We want the thickness of a film with (100) faces at which ZrO2 (P4_2/nmc) has a band gap of 2.63 eV, to within 0.04 eV. The runs use PBE in VASP. The available settings are 5.4, 9.1, 12.7 and 16.3 Å. There are no runs at any other setting.

We start at 9.1 Å. That gives 2.87 eV. Too high, and one run alone gives no direction. At 5.4 Å the result is 2.64 eV. That meets the target of 2.63 eV within the tolerance, which ends the search.